# Finding the strain along [010] under uniaxial stress that gives NbVO5 (Pmn2_1) its wanted minimum direct gap

Calculations with PBE in VASP tell us at which strain along [010] under uniaxial stress the minimum direct gap of NbVO5 (Pmn2_1) equals 1.941 eV within 0.007 eV. Only the settings -3, -2, -1 and 0 % are available for a run, and the search stays within them.

The search begins at 0 %, which gives 1.993 eV. The search starts at the end of the available range, but the value there is too high. As a result, every remaining candidate lies on one side, and -1 % comes next. It yields 1.946 eV. That is close enough to the target of 1.941 eV, and the search ends here.